Target: a formation energy of -0.629 eV/atom, within 0.040 eV/atom, among 12 crystals of space group Cm. Candidates were calculated one by one with PBE+D3(BJ) in the unnamed plane-wave code. The table gives the mean nearest-neighbour distance of each candidate, taken from earlier calculations.

```
candidate,mean nearest-neighbour distance (Å)
Ta2PdP3F3,2.2098
BiSb3TeSe4S,2.6806
Si2SeS3,2.1679
Zr2CdHgP3Cl3,2.5720
BiSb3Te3Se2S,2.7462
Re2Mo2Se3S5,2.4223
WMo2Te3Se3,2.5947
Ga2In2TeSe3,2.5562
NaHf2HO5,1.8134
W3MoS6O2,2.2345
W4Te3Se5,2.5832
VWMo2S8,2.3758
```

For crystals of space group Cm, earlier results show that a larger mean nearest-neighbour distance mostly goes with a higher formation energy. The choice of candidate follows this. The first candidate is W3MoS6O2, with a formation energy of -1.150 eV/atom. Below the target, hence a larger mean nearest-neighbour distance: Re2Mo2Se3S5, with 2.4223 Å, gives -0.599 eV/atom. This is the crystal sought, so the search ends here.